Screening crystals that contain beryllium for a target density

Target: a density of 3.06 g/cm³ within 0.20 g/cm³, among 11 crystals that contain beryllium. Each candidate is calculated in turn with LDA in ABINIT.

The candidates with their known mean atomic mass:

| candidate | mean atomic mass (u) |
|---|---|
| BeO (wurtzite) | 13 |
| ZnBe2Cu3 (P-3m1) | 46 |
| MgBeSe2 (P3m1) | 48 |
| LiBeSb (P4/nmm) | 46 |
| Be2HgS3 (P3m1) | 52 |
| LiBeAs (P4/nmm) | 30 |
| BeCu (CsCl type) | 36 |
| LiBeP (P4/nmm) | 16 |
| BeO (rock salt) | 13 |
| BePd2 (I4/mmm) | 74 |
| BeS (zinc blende) | 21 |

For crystals that contain beryllium, earlier results link a higher mean atomic mass mostly to a higher density. The choice of candidates follows this.

1. For Be2HgS3, the first candidate, density is 5.16 g/cm³.
2. Above the target, so a lower mean atomic mass is tried next. BeCu, at 36 u, gives 6.61 g/cm³.
3. Contrary to the rule of thumb, BeCu moved the result away from the target. Something besides mean atomic mass matters here. The search goes on. Since the value lies above the target, BeO (wurtzite) is chosen for its lower mean atomic mass of 13 u. It yields 3.13 g/cm³.

Match found after three runs: this crystal meets 3.06 g/cm³ within tolerance.